The task was to find the pressure at which the basal-plane lattice thermal conductivity at 300 K of GeO2 (rutile) reached 44.7 W/(m K), within 0.5 W/(m K). This was determined with PET-OMAD-S calculations in UPET. The calculations could be set up at 0, 3, 6 and 9 GPa and at no other settings.

A first calculation at 0 GPa returned 34.1 W/(m K). Since the first run was already at the limit of the range and gave too low a value, the remaining settings all lay in one direction. 3 GPa was selected next. Result: 38.1 W/(m K). A linear estimate from the last two results put the target at about 8.0 GPa. The run was made at 9 GPa, the closest setting, and gave 44.8 W/(m K). That value lay within the tolerance, and the search was closed.